## Zr3Si3N8 (C2): pressure needed for a given mean nearest-neighbour distance

Zr3Si3N8 (C2), mean nearest-neighbour distance. Want 1.7914 Å, within 0.0009 Å. Will scan pressure. r2SCAN calculations in VASP 6.6.1. Settings are limited to 0, 4, 8 and 12 GPa. Other values cannot be run.

Started at 0 GPa. Result: 1.7984 Å.

The result is too high. From physics, pressure usually brings the atoms closer together. So the search goes to 4 GPa. It gives 1.7913 Å.

That is within the tolerance. We stop here.